At which pressure does the lattice parameter c of Zr2HfTaSi4 (Pmmm) come to 7.565 Å, within 0.002 Å? Calculations with PBE in CP2K are used to answer this. Runs are possible at 0, 1.5, 3 and 4.5 GPa only, so the answer has to be one of these settings.

With the setting at 0 GPa, the first result is 7.577 Å.

So far the result is too high, and because pressure usually shortens the lattice parameters, the search moves to 1.5 GPa. There the calculation gives 7.564 Å. With this value inside the tolerance, the search stops after two runs.